We now seek, among 11 crystals of four elements, a crystal with a minimum direct gap of 5.182 eV, allowing 0.200 eV. The minimum direct gap is obtained with evGW@r2SCAN in VASP 6.6.1 for one candidate after another. The crystal structures had been relaxed beforehand with another method, HSE06.

The mean atomic mass is already known for all candidates. It is listed in the following table.

| candidate | structure | mean atomic mass (u) |
|---|---|---|
| Ba3ZnP2O | P4/mmm | 79.3 |
| Li8SiSnO8 | Amm2 | 18.4 |
| ZrSnPb2O6 | Pmm2 | 72.0 |
| HfCd4SiO8 | P2/m | 56.0 |
| Li8SnPbO8 | Amm2 | 28.3 |
| La2ScAlO6 | C2/m | 44.6 |
| Cd2Ge2AsP3 | C2 | 67.2 |
| Y2ScAlO6 | C2/m | 34.6 |
| AlCdAgTe3 | Cm | 105.0 |
| LaY2Sc3O9 | Cm | 39.7 |
| Sr2HfTiO6 | P4/mmm | 49.8 |

Within crystals of four elements, earlier results show a higher mean atomic mass mostly paired with a smaller minimum direct gap, and this is what guides the choice here. The first candidate is LaY2Sc3O9, whose minimum direct gap comes out as 5.938 eV. Too high. Following the rule of thumb, we choose Sr2HfTiO6, whose mean atomic mass of 49.8 u is higher, and find 5.106 eV. Since the result is within the tolerance, the search has found its crystal.